**Adjusting the volume per atom of Ti3NiSi4 (Pm) by pressure**

This section describes a search for the pressure that brings the volume per atom of Ti3NiSi4 (Pm) to 13.501 Å³, within 0.030 Å³. All runs use PBEsol in VASP. Runs can be carried out at 0, 2.5, 5 and 7.5 GPa only.

At 0 GPa, the starting point, the calculation returns 13.746 Å³. The present value is too high. As pressure lowers the volume per atom, the appropriate next setting is 2.5 GPa. The calculation at this setting gives 13.492 Å³. This value agrees with the target of 13.501 Å³ within the tolerance, so no further run is required.